Tuning the bulk modulus of Pd (fcc) by pressure

At which pressure does the bulk modulus of Pd (fcc) come to 226.31 GPa, within 2.00 GPa? Calculations with PBEsol in VASP 6.6.1 are used to answer this. Results can be obtained for 0, 2, 4, 6 and 8 GPa, and for no setting in between or beyond.

At 2 GPa, the first calculation gives 214.41 GPa.

Too low so far. To find out which way to go, a second run is made at 6 GPa, with the result 235.72 GPa.

Fitting a straight line to the last two results puts the target near 4.2 GPa. The run is made at 4 GPa, the nearest available setting, giving 225.18 GPa.

With this result the target of 226.31 GPa is met within the tolerance, after three runs in total.